Tuning the mean nearest-neighbour distance of CdSn3S4 (Pm-3m) by share of Sn replaced by Pb

The aim is to find the share of Sn replaced by Pb that brings the mean nearest-neighbour distance of CdSn3S4 (Pm-3m) to 2.91 Å, within 0.01 Å. Each run is an r2SCAN calculation in VASP 6.6.1. For reference, the available settings are 0, 33.3, 66.7 and 100 %, and no others.

A first run is made at 0 %. The result is 2.86 Å. Since the first run already used the outermost setting and fell short, only one side of the range is left to try. With 33.3 %, the value comes out at 2.89 Å.

The last two points define a straight line that meets the target at about 55 %. At 66.7 %, the closest available setting, the value is 2.91 Å. This lies within the tolerance, so the search ends after three runs.